# Screening of point defects in crystals that contain iodine for a target defect formation energy

Among 8 point defects in crystals that contain iodine, a crystal with a defect formation energy of 3.991 eV, within 0.200 eV, is sought. Candidates are calculated one after the other with PBEsol in Quantum ESPRESSO. The outward shift of the neighbours of each candidate, as known from earlier calculations, is listed in the following table.

```
candidate    crystal structure                               defect  mean outward shift of neighbours (Å)
InCuPI              I2_12_12_1          P vacancy, cell of 31 atoms                                 -0.09
Ca3PI3                  I4_132          P vacancy, cell of 27 atoms                                  0.08
NaI                  rock salt          I vacancy, cell of 31 atoms                                 -0.02
CsGeIBr2                  Amm2   Br-on-I antisite, cell of 30 atoms                                 -0.09
LaIO                    P4/nmm          O vacancy, cell of 23 atoms                                  0.07
CuI                zinc blende         Cu vacancy, cell of 31 atoms                                 -0.07
KI                   rock salt          K vacancy, cell of 31 atoms                                  0.07
Ca2MgCdI2N2               Cmm2  Mg-on-Cd antisite, cell of 32 atoms                                 -0.17
```

Earlier results for point defects in crystals that contain iodine show that those with a larger outward shift of the neighbours mostly have a higher defect formation energy. This trend is used to guide the choice of candidates. A first calculation was made for the Mg-on-Cd antisite in Ca2MgCdI2N2, giving -1.279 eV. Since the result was too low, the I vacancy in NaI was chosen next for its larger outward shift of the neighbours of -0.02 Å. A value of 0.948 eV was obtained. To bring the result up, a candidate with a larger outward shift of the neighbours is needed. The next calculation is for the P vacancy in Ca3PI3, with an outward shift of the neighbours of 0.08 Å, and gives 4.111 eV. This crystal is therefore taken to be the one sought, and the search is concluded after three runs.